For PtP2 (Pa-3), the minimum optical phonon frequency is to be brought to 129 cm⁻¹, within 1 cm⁻¹, by choosing the biaxial strain in the (001) plane. Calculations with PBEsol in VASP at different settings settle the question. Here the available settings are -1.5, 0, +1.5 and +3 %, and results exist for no others.

We begin at 0 % and obtain 126 cm⁻¹.

That lies below the target. To learn which way to move, we add a run at -1.5 %, which gives 129 cm⁻¹. That is close enough to the target, and the search is complete after two runs.